This brief records a search among 13 crystals that contain sulfur for a density of 5.136 g/cm³ (tolerance 0.100 g/cm³). Each candidate is calculated in turn with UPET 0.3.1 at the PET-OMat-S level. Each candidate is listed below together with its known mean atomic mass.

| candidate | structure | mean atomic mass (u) |
|---|---|---|
| ScAlGa2S6 | R3 | 40.4 |
| ZnS | P6_3mc | 48.7 |
| InAgS2 | P3m1 | 71.7 |
| Zn4Te2SeS | P-42m | 78.5 |
| Sn3PbS4 | Pm-3m | 86.4 |
| NaLiSeS | P3m1 | 35.2 |
| LiCrS2 | C2/m | 30.8 |
| Mg4Pb4SeS7 | Cm | 76.8 |
| CdS | R3m | 72.2 |
| ZnCd2S3 | C2 | 64.4 |
| CdHgS2 | P-4m2 | 94.3 |
| Zn3Cd3TeSe3S2 | Cm | 80.2 |
| Fe4Te3S5 | R3 | 63.9 |

For crystals that contain sulfur, previous results indicate that the density is mostly higher where the mean atomic mass is higher. The choice of candidates is guided accordingly.

Calculation begins with Mg4Pb4SeS7, which gives 4.528 g/cm³.

Being too low, the last result points to a higher mean atomic mass. Sn3PbS4, with 86.4 u, is calculated next and gives 5.618 g/cm³.

The straight line through the two most recent results reaches the target near a mean atomic mass of 82.2 u. Zn3Cd3TeSe3S2, with 80.2 u, is the closest candidate left. Its result is 5.055 g/cm³.

With this result inside the tolerance, the crystal is identified and the search stops.